Tuning the elastic constant C33 of B2SbP (R3m) by varying the strain along [0001] under uniaxial stress

Using Quantum ESPRESSO with PBEsol, we search for the strain along [0001] under uniaxial stress at which the elastic constant C33 of B2SbP (R3m) equals 280.99 GPa within 4.00 GPa. Calculations are possible at -3, -1.5, 0, +1.5 and +3 %, but not at any setting in between.

The first run, at 0 %, gives 319.92 GPa. That value is too high, but a single run does not show in which direction to move. A second run at +1.5 % gives 301.36 GPa.

A straight line through the last two runs reaches the target at about +3.1 %. The nearest available setting is +3 %, which gives 280.23 GPa. The target of 280.99 GPa is met within the tolerance, and the search ends here.

The runs discussed so far are summarised below, in the order in which they were performed.

| strain (%) | C33 (GPa) |
|---|---|
| 0 | 319.92 |
| 1.5 | 301.36 |
| 3 | 280.23 |